### Data on ZnO (wurtzite): density versus pressure

This section follows a search for the pressure that brings the density of ZnO (wurtzite) to 5.847 g/cm³, with a tolerance of 0.010 g/cm³, based on PBEsol runs in VASP. Runs are available at 0, 2, 4 and 8 GPa and at no other settings, which means the setting in question can only be one of these.

Starting at 8 GPa, the calculation gives 5.985 g/cm³.

It is known that pressure raises the density. With the current value too high, this pointed the search toward 4 GPa, and the run there gave 5.847 g/cm³. This satisfies the tolerance, and the search is complete.